**Search for the share of Ga replaced by Al that gives Ga4GeSb2Te (I-42m) the wanted lattice parameter c**

The aim is to find the share of Ga replaced by Al at which Ga4GeSb2Te (I-42m) has a lattice parameter c of 12.090 Å (within 0.003 Å), using r2SCAN+D3(BJ) calculations carried out with the unnamed code. Only the settings 0, 25, 50, 75 and 100 % were accessible in the calculations.

The first run, at 50 %, gives 12.080 Å.
This is below the target, and since a single run does not show which direction to take, a second run follows at 75 %, giving 12.092 Å.
That is close enough to 12.090 Å, and the search concludes after two runs.
To obtain 12.090 Å exactly, interpolation between the runs suggests a setting of about 70.8 %.